Using EAM in LAMMPS 22 Jul 2025, we searched for the shear strain between [1-100] and [11-20] that brings the mean nearest-neighbour distance of Al (hcp) to 2.800 Å, with a tolerance of 0.003 Å. The calculations could only be carried out at 0, +1.5, +3 and +4.5 %, so the answer has to be read from these settings.

Our starting point was 0 %, where the calculation gave 2.819 Å.

After the first run, made at an extreme of the range, came out too high, the direction of the search was fixed, and the following run at +1.5 % produced 2.801 Å. This lies within the tolerance, so the search ended here after two runs.